The question is which of 12 crystals of four elements has a transverse speed of sound of 3.0 km/s, within 0.1 km/s. The transverse speed of sound is calculated for one candidate at a time with MACE-MPA-0 in MACE. The following table shows the volume per atom for each candidate. The values come from earlier calculations.

```
candidate	structure	volume per atom (Å³)
Zr3VCN3	Amm2	11.55
HfWMo2N4	P3m1	10.56
In4SbAs2P	Pm	30.43
LiCrAsBr	P3m1	19.74
La3Al2RuO9	P4/mmm	11.61
ScTaGa2Pt2	Pmc2_1	16.62
MnMoAsP	P3m1	14.21
RbMg4As2P	P4/mmm	25.49
InNiAuSn	P3m1	20.36
Zr2HfSiO8	C222	13.08
MgFeS2O8	Amm2	11.99
Eu3Zn6As5P	P31m	21.72
```

Earlier results for crystals of four elements show a trend. Those with a larger volume per atom mostly have a lower transverse speed of sound. This guides the choice of candidate.

For In4SbAs2P, the first candidate, the transverse speed of sound is 1.9 km/s.

This is below the target. The next candidate should have a smaller volume per atom. The choice is Eu3Zn6As5P (21.72 Å³), which gives 2.2 km/s.

The result falls short. Next comes ScTaGa2Pt2, with a smaller volume per atom of 16.62 Å³. The calculation gives 2.1 km/s.

The calculation for ScTaGa2Pt2 did not bring the target closer. Clearly the volume per atom does not decide alone. The search continues. A result that is too low calls for a smaller volume per atom. The candidate HfWMo2N4 has 10.56 Å³. It yields 3.6 km/s.

The linear estimate from the last two results is a volume per atom of roughly 12.98 Å³. Zr2HfSiO8, with 13.08 Å³, is the closest of those left, and its result is 3.0 km/s.

The calculation for Zr2HfSiO8 gives 3.0 km/s. That meets the target of 3.0 km/s. The search took five runs.